AlCo (P2_13): uniaxial stress controlled by strain along [001] under uniaxial stress

For AlCo (P2_13), the strain along [001] under uniaxial stress is sought at which the uniaxial stress equals 2.38 GPa within 0.30 GPa. All runs use PBEsol in VASP. The data cover the settings -1, -0.5, +0.5 and +1 % and no others.

Starting at +0.5 % yields 1.27 GPa. Given that more stretching needs more tensile stress, and that the present result is too low, the search continues with +1 %. The value there is 2.53 GPa. After two runs, the setting +1 % meets the target of 2.38 GPa with a result of 2.53 GPa. By interpolation, the setting for exactly 2.38 GPa is about +0.940 %.